# Screening crystals of space group C2/m by longitudinal speed of sound

The aim is to find, among 12 crystals of space group C2/m, a crystal whose longitudinal speed of sound is 6.37 km/s within 0.20 km/s. We use PBEsol in the unnamed code and calculate one candidate at a time. For each candidate the volume per atom is already known from earlier calculations:

| candidate | volume per atom (Å³) |
|---|---|
| YSc5N6 | 11.7 |
| Sc4InN5 | 11.4 |
| Si4Sn | 22.5 |
| NbCo4Mo | 12.1 |
| MgNb2O6 | 12.3 |
| Sc2Si2O7 | 11.5 |
| CdSn5Se6 | 25.8 |
| NiCuAg2Sn4 | 19.8 |
| SrTaNO2 | 13.0 |
| SrCaO4 | 13.4 |
| Ba5SeS4 | 32.4 |
| BaW2S6 | 24.3 |

For crystals of space group C2/m, earlier results suggest that as the volume per atom rises, the longitudinal speed of sound tends to fall. That helps in choosing which candidate to try.

The search begins with BaW2S6. Its calculated longitudinal speed of sound is 3.72 km/s. That falls short. A crystal with a smaller volume per atom is next, namely SrCaO4 at 13.4 Å³, giving 5.65 km/s. We need a higher value, so we choose Sc4InN5 with its smaller volume per atom of 11.4 Å³. It gives 8.61 km/s. Linear estimation from the last two results points to a volume per atom of about 12.9 Å³. Next is SrTaNO2, closest at 13.0 Å³, giving 6.44 km/s. The search ends here, since this crystal is the one sought.